At which share of Cd replaced by Hg does the volume per atom of CdS (rock salt) come to 20.113 Å³, within 0.030 Å³? This is answered with calculations using PBEsol in Quantum ESPRESSO. At settings other than 0, 25, 50, 75 and 100 %, no runs could be done.

The first run, at 75 %, gives 20.188 Å³.
Too high so far, and with only one run the direction is not known. A second run at 50 % gives 20.052 Å³.
The neighbouring settings 50 % and 75 % gave results on either side of 20.113 Å³, but neither came within the tolerance. The closer of the two was 50 %, with 20.052 Å³. A straight line between the two results reaches 20.113 Å³ at about 61 %.